The question is which of 10 crystals of space group P4/mmm that contain bromine has a minimum direct gap of 3.442 eV, within 0.100 eV. To answer it, the minimum direct gap is calculated with PBEsol in VASP, one candidate after the other.

The mean nearest-neighbour distance of each candidate is known from earlier calculations and is listed below.

```
candidate    mean nearest-neighbour distance (Å)
KBaI2Br                                   3.4570
CsRbIBr                                   3.6075
Cs3NaIBrCl2                               3.4020
Cs2CdPbBr6                                3.0028
CsBr2Cl                                   2.7469
Ag2PdBr4                                  2.5932
Li4BrCl3                                  2.8440
CsKPb2Br6                                 3.1705
NaBr2Cl                                   2.5673
CsGeBrCl2                                 2.8525
```

Within crystals of space group P4/mmm that contain bromine, those with a larger mean nearest-neighbour distance have mostly shown a larger minimum direct gap in earlier results, and this guides the search.

We start with CsKPb2Br6, which gives 1.448 eV. To bring the value up, the search moves to a larger mean nearest-neighbour distance. With 3.4570 Å, KBaI2Br is chosen, and it gives 3.383 eV. The result is close enough to 3.442 eV, so this crystal is the one the search was looking for.